For Al2O3 (R-3c), the biaxial strain in the (0001) plane that gives a minimum direct gap of 6.2 eV, within 0.1 eV, is sought with PBEsol calculations in VASP. Only the settings -0.8, 0, +0.8 and +1.6 % are available for runs.

Starting at +0.8 % gives 5.8 eV. This is below the target. To find the direction, a second run follows at 0 %, giving 6.0 eV. A linear estimate from the last two runs puts the target near -0.80 %. The closest setting, -0.8 %, yields 6.2 eV. The result lies within tolerance, and the search is complete after three runs.

Run log, in the order the calculations were made:

| strain (%) | minimum direct gap (eV) |
|---|---|
| 0.8 | 5.8 |
| 0 | 6.0 |
| -0.8 | 6.2 |